One candidate at a time, PBE0 calculations in the unnamed plane-wave code give the band gap of 9 crystals that contain tellurium, until one reaches 3.5 eV within 0.1 eV.

The table lists the known mean atomic mass of every candidate.

| candidate | structure | mean atomic mass (u) |
|---|---|---|
| BaTe | rock salt | 132 |
| LiInTe2 | chalcopyrite | 94 |
| BiTeBr | P3m1 | 139 |
| K2Te | antifluorite | 69 |
| GeTe | R3m | 100 |
| Li2Te | antifluorite | 47 |
| NbTe | WC type | 110 |
| MgTe | zinc blende | 76 |
| Na2Te | antifluorite | 58 |

The choice is guided by earlier results for crystals that contain tellurium: where the mean atomic mass is higher, the band gap is mostly smaller.

The band gap of Li2Te, the first candidate, comes out as 3.8 eV. Since the value exceeds the target, Na2Te follows, with a higher mean atomic mass (58 u) and a result of 3.5 eV. With the target of 3.5 eV met within tolerance, this crystal ends the search. In total, two runs were made.